Among crystals of space group R3, a crystal with the wanted band gap

We are looking among 11 crystals of space group R3 for one with a band gap of 2.337 eV, to within 0.070 eV. Each candidate is calculated separately with WC in GPAW.

Earlier calculations give the mean nearest-neighbour distance for each candidate, as listed below.

| candidate | mean nearest-neighbour distance (Å) |
|---|---|
| YGa2InO6 | 2.05 |
| Si7Sn | 2.38 |
| Ca2ZrHfS6 | 2.58 |
| ScAlGaInO6 | 1.96 |
| ScGaIn2O6 | 2.05 |
| ScAl2InO6 | 1.93 |
| Na2TaNbO6 | 2.01 |
| Li2NbBiO6 | 1.98 |
| ScGa3O6 | 1.97 |
| ScIn3O6 | 2.10 |
| HfZn2GeO6 | 1.94 |

A useful guide for crystals of space group R3: in earlier results, a larger mean nearest-neighbour distance mostly came with a smaller band gap. We choose candidates with this in mind.

1. The first candidate is ScAl2InO6. Its band gap comes out as 3.481 eV.
2. Above target, so we go to ScIn3O6, whose mean nearest-neighbour distance is larger at 2.10 Å. Result: 2.153 eV.
3. Below target, so we go to YGa2InO6, whose mean nearest-neighbour distance is smaller at 2.05 Å. Result: 2.336 eV.

That is within the tolerance, so this is the crystal we were looking for.